### Dependence of the mean nearest-neighbour distance of VPtSe4 (C2/m) on the biaxial strain in the (100) plane

This section determines the biaxial strain in the (100) plane that brings the mean nearest-neighbour distance of VPtSe4 (C2/m) to 2.495 Å, to within 0.001 Å, using PBE+D3(BJ) as implemented in VASP 6.6.1. Calculations are available only at the settings -2.4, -1.6, -0.8 and 0 %.

At 0 %, the first calculation yields 2.508 Å. The value so far is too high. Since stretching a crystal usually moves its atoms apart, the next run used -0.8 %, which gave 2.503 Å. A straight line fitted to the previous two runs crosses the target at about -2.08 %. The next calculation uses the closest available setting, -2.4 %, and yields 2.495 Å. This meets the target of 2.495 Å within the tolerance, and the search concludes after three runs.

The following table summarizes every run in the order in which it was performed.

| strain (%) | mean nearest-neighbour distance (Å) |
|---|---|
| 0 | 2.508 |
| -0.8 | 2.503 |
| -2.4 | 2.495 |